**Screening films with (11-20) faces that contain carbon by work function**

The aim is to find, among 11 films with (11-20) faces that contain carbon, one with a work function of 4.215 eV, give or take 0.040 eV. Candidates are calculated one by one with PBE in the unnamed plane-wave code.

From previous calculations, the mean nearest-neighbour distance of every candidate is known. The table lists them.

| candidate | crystal structure | film | mean nearest-neighbour distance (Å) |
|---|---|---|---|
| Nb3VC2(11-20) | P3m1 | 4.6 Å | 2.057 |
| Hf3NbC4(11-20) | R-3m | 4.9 Å | 2.224 |
| Nb4PC2S(11-20) | P-6m2 | 6.6 Å | 2.233 |
| Si2Ge5C3(11-20) | R3m | 5.2 Å | 1.999 |
| ZrHf3CN3(11-20) | R3m | 6.5 Å | 2.148 |
| WC(11-20) | – | 9 Å, C at the surface | 1.993 |
| Nb2WCN2(11-20) | P3m1 | 5.9 Å | 2.100 |
| GeSn4C3(11-20) | P3m1 | 5.6 Å | 2.097 |
| GeC(11-20) | R-3m | 16.3 Å | 1.757 |
| MoC(11-20) | WC type | 7.3 Å | 2.116 |
| HfNbW2C3(11-20) | R3m | 7.9 Å | 2.091 |

Earlier results for films with (11-20) faces that contain carbon show that those with a larger mean nearest-neighbour distance mostly have a smaller work function, which helps guide the choice.

The first candidate is Si2Ge5C3(11-20), with a work function of 4.597 eV.

That is too high, so a crystal with a larger mean nearest-neighbour distance is next: MoC(11-20), whose mean nearest-neighbour distance is 2.116 Å. It gives 4.226 eV.

That is a match, which ends the search after two runs.